This search looks for the strain along [0001] under uniaxial stress that brings the volume per atom of Si4Ge (R3m) to 20.97 Å³ within 0.02 Å³, using SevenNet with SevenNet-0. Only the following settings are available for runs: 0, +1, +2 and +3 %.

At +1 %, the first calculation comes out at 21.08 Å³. So far the value is too high, and stretching a crystal usually gives it more volume. That points to 0 % as the next setting, and it gives 20.98 Å³. This meets the target within the tolerance. The search took two runs in total.